At which share of O replaced by N does SiO2 (rutile) have a lattice parameter c of 2.751 Å, to within 0.002 Å? Calculations with PBE in GPAW are used to answer this. We can run the calculations at 0, 6.25, 12.5 and 25 %, and at no other settings.

At 0 %, the first result is 2.705 Å. Too low at the extreme setting means the remaining settings are all on one side. The next run uses 12.5 % and returns 2.727 Å. Following a linear estimate from the last two results, the target lies near 26.1 %, so the next run is at 25 %. It gives 2.752 Å. Here the result falls within the tolerance around the target 2.751 Å, and the search ends.